The density of MgS (rock salt) should reach 2.883 g/cm³ within 0.080 g/cm³. The share of Mg replaced by Ba is varied to find the point. Method: PBE, program: Quantum ESPRESSO 7.5. The available settings are 0, 25, 50, 75 and 100 %. No others can be run.

The search starts at 0 %, which gives 2.620 g/cm³. Run one was at an extreme setting. The value was below the target. Only one direction is left to search. 50 % was tried next. Result: 3.448 g/cm³. A straight line through the last two runs reaches the target at about 16 %. The nearest available setting is 25 %. It gives 3.042 g/cm³. 0 % and 25 % are adjacent settings. Their results bracket the target of 2.883 g/cm³. Neither lies within the tolerance. The nearer one is 25 %, giving 3.042 g/cm³. The target would be reached at about 16 % on a straight line between them.